### Electron affinity across films with (11-20) faces

We look for a crystal among 12 films with (11-20) faces with an electron affinity of 3.522 eV. A deviation of up to 0.100 eV is accepted. Each candidate is calculated separately with VASP 6.6.1 at the PBE level.

Earlier calculations give the band gap of each candidate. The table below lists them.

| candidate | crystal structure | film | band gap (eV) |
|---|---|---|---|
| NaGeN(11-20) | P6_3mc | 9.3 Å | 0.9 |
| Ga4SbAsP2(11-20) | R3m | 4.1 Å | 1.6 |
| ZnCdHgSe3(11-20) | P3m1 | 8.6 Å | 1.1 |
| In2BiSb(11-20) | R3m | 4.8 Å | 0.9 |
| AlBN2(11-20) | P3m1 | 7.1 Å | 2.0 |
| SrPbF4(11-20) | R-3m | 4.2 Å | 5.2 |
| AlGa2As2P(11-20) | P3m1 | 8.0 Å | 1.2 |
| CsRbI2(11-20) | R-3m | 8.1 Å | 3.2 |
| In4SbAsP2(11-20) | – | 9 Å, As at the surface | 0.8 |
| AlIn2As2P(11-20) | P3m1 | 4.2 Å | 1.8 |
| ZnCdO2(11-20) | P3m1 | 6.9 Å | 0.9 |
| Zn3Cd2Te3Se2(11-20) | R3m | 6.6 Å | 1.6 |

Earlier results for films with (11-20) faces show a trend. Those with a larger band gap mostly have a smaller electron affinity. We use this to guide the choice. We start with SrPbF4(11-20). The result is 1.552 eV. The result is below the target. The next candidate should have a smaller band gap. We take AlBN2(11-20), whose band gap is 2.0 eV, and get 2.902 eV. Since the value is too low, we look for a smaller band gap. AlGa2As2P(11-20) has 1.2 eV. It gives 4.040 eV. Above target. The next choice is AlIn2As2P(11-20), with a larger band gap of 1.8 eV. Its result is 3.589 eV. This crystal meets the target of 3.522 eV within the tolerance. We stop here, after four runs.